For Mg2ZnO3 (P-3m1), we search for the strain along [0001] under uniaxial stress that yields a volume per atom of 9.934 Å³ within 0.008 Å³, running SevenNet-0 calculations in SevenNet 0.13.0. Runs are available at 0, +1, +2 and +3 % and at no other settings.

Starting at 0 %, we find 9.832 Å³. The current result is too low, and stretching a crystal usually gives it more volume. The next run therefore uses +2 % and yields 9.938 Å³. This meets the target of 9.934 Å³ within the tolerance, so no further runs are needed. From an interpolation between the runs, exactly 9.934 Å³ falls at about +1.92 %.